## Screening crystals of three elements for a chosen transverse speed of sound

Here the question was which of 11 crystals of three elements reaches a transverse speed of sound of 4.536 km/s, to within 0.080 km/s. The candidates were done one after another with rVV10 in VASP 6.6.1. Here is the mean nearest-neighbour distance of each candidate, taken from earlier calculations:

```
candidate         structure  mean nearest-neighbour distance (Å)
PbZrO3     cubic perovskite                                2.272
BaTiO3     cubic perovskite                                2.185
GeSnS2               P4/mmm                                2.860
SnPbO3     cubic perovskite                                2.239
GeSnSe2              P4/mmm                                2.976
Mg3BN3               P4/mmm                                1.764
GeSnTe2              P4/mmm                                3.154
Ge4SeS3                 R3m                                2.579
HfPbO3     cubic perovskite                                2.254
BaSiO3     cubic perovskite                                2.082
PdSeS                P2_1/c                                2.325
```

The choice is guided by earlier results for crystals of three elements: in those, a larger mean nearest-neighbour distance mostly came with a lower transverse speed of sound.

I started with PdSeS, which gives 1.890 km/s.

That is too low, so the next candidate should have a smaller mean nearest-neighbour distance: Mg3BN3, with a mean nearest-neighbour distance of 1.764 Å. It gives 4.483 km/s.

At 4.483 km/s, the result for Mg3BN3 is within the tolerance, and the search stops after two runs.